Finding the biaxial strain in the (0001) plane that gives ZnHgS2 (P3m1) a chosen density

LDA calculations in VASP are used to find the biaxial strain in the (0001) plane at which the density of ZnHgS2 (P3m1) equals 6.405 g/cm³ to within 0.010 g/cm³. Runs are available at -1.6, -0.8, 0, +0.8 and +1.6 % and at no other settings.

We begin at 0 % and obtain 6.348 g/cm³. The value obtained so far is too low. Since stretching a crystal usually lowers its density, the next run uses -0.8 %, which gives 6.409 g/cm³. With this result inside the tolerance, we stop after two runs. An interpolation between the runs suggests that the value would be exactly 6.405 g/cm³ at about -0.748 %.